## Selection of a crystal with a given mean nearest-neighbour distance from crystals of space group Amm2 that contain nitrogen

The question is which of 12 crystals of space group Amm2 that contain nitrogen has a mean nearest-neighbour distance of 1.6654 Å, within 0.0300 Å. The mean nearest-neighbour distance is calculated for one candidate at a time with PET-OMAD-S in UPET.

The table below gives the known mean atomic mass of every candidate.

| candidate | mean atomic mass (u) |
|---|---|
| Al3B3AsN5 | 21.53 |
| In4Sb3N | 104.82 |
| Li4PC2N3 | 12.48 |
| Hf3Nb5C2N6 | 69.25 |
| TiTaNbN3 | 60.62 |
| YGa2In3N6 | 54.74 |
| Al3B3SbN5 | 25.43 |
| ZrTi2VN2 | 44.32 |
| TaNbCN | 74.97 |
| In4P3N | 70.78 |
| In4As3N | 87.26 |
| NbW2CN2 | 83.44 |

For crystals of space group Amm2 that contain nitrogen, earlier results indicate that the mean nearest-neighbour distance is mostly larger when the mean atomic mass is higher. This trend was applied when selecting candidates. A first calculation for In4P3N yields 2.3606 Å. The result is above the target. Li4PC2N3, whose mean atomic mass is lower (12.48 u), is calculated next, and 1.6041 Å is obtained. The linear estimate from the last two results is a mean atomic mass of about 17.20 u. The remaining candidate nearest to that is Al3B3AsN5, at 21.53 u, and it gave 1.6384 Å. The target of 1.6654 Å is met within the tolerance, so this crystal is the one that was looked for.